The search here runs through 10 crystals of space group P-4m2 that contain phosphorus, looking for a lattice parameter a of 3.379 Å within 0.030 Å. Each candidate is calculated in turn with SevenNet-l3i5, using SevenNet. Already on hand for all candidates is the mean atomic mass, given below.

<table>
<tr><th>candidate</th><th>mean atomic mass (u)</th></tr>
<tr><td>Nb4Ni3P8</td><td>53.0</td></tr>
<tr><td>Ti4Ni3P8</td><td>41.0</td></tr>
<tr><td>CdPbP2</td><td>95.4</td></tr>
<tr><td>CdGeP2</td><td>61.7</td></tr>
<tr><td>CdSiP2</td><td>50.6</td></tr>
<tr><td>In2SbP</td><td>95.6</td></tr>
<tr><td>CdSnP2</td><td>73.3</td></tr>
<tr><td>Ga4BiP3</td><td>72.6</td></tr>
<tr><td>TiAlP2</td><td>34.2</td></tr>
<tr><td>AlBP2</td><td>24.9</td></tr>
</table>

For crystals of space group P-4m2 that contain phosphorus, earlier calculations suggest that the lattice parameter a is mostly larger when the mean atomic mass is higher. The choice of candidates follows that trend. First up is CdPbP2, with a result of 4.307 Å. Too high, then. Next is TiAlP2, whose mean atomic mass of 34.2 u is lower, and it yields 3.910 Å. Above the target, then. Next in line is AlBP2, chosen for its lower mean atomic mass of 24.9 u, and it gives 3.364 Å. This crystal fits, and the search ends here.